Calculations with PBE, run in CP2K, were set up to find the biaxial strain in the (110) plane at which the volume per atom of Ti5C2N3 (I4/mmm) reached 9.876 Å³, give or take 0.020 Å³. Only a fixed set of settings was available for the simulations: -1, -0.5, 0, +0.5 and +1 %.

Starting at 0 %, the calculation returned 9.792 Å³. The value so far was too low. Since stretching a crystal usually gives it more volume, the next run used +1 %, which gave 9.943 Å³.

Fitting a straight line to the last two runs gave an estimate of about +0.56 %. The closest available setting was +0.5 %, and it yielded 9.867 Å³. That was close enough to 9.876 Å³, and the search ended after three runs.

The table below lists every run described above, in the order in which it was made.

```
strain (%)  volume per atom (Å³)
0                          9.792
1                          9.943
0.5                        9.867
```